Using GPAW and r2SCAN, a series of runs was performed on SiC (wurtzite) to locate the biaxial strain in the (0001) plane at which its band gap equals 2.56 eV within 0.02 eV. Calculations are available only at -2, -1, 0, +1 and +2 %.

The search begins at 0 %, where the result is 2.68 eV.

A second run at +1 % is needed to find the direction, since the value so far is too high. It returns 2.79 eV.

A straight line through the last two runs reaches the target at about -1.1 %. The nearest available setting, -1 %, gives 2.56 eV.

This value meets the target within the tolerance, and the search is therefore complete.

The following table gives all runs described above, in the order in which they were made.

| strain (%) | band gap (eV) |
|---|---|
| 0 | 2.68 |
| 1 | 2.79 |
| -1 | 2.56 |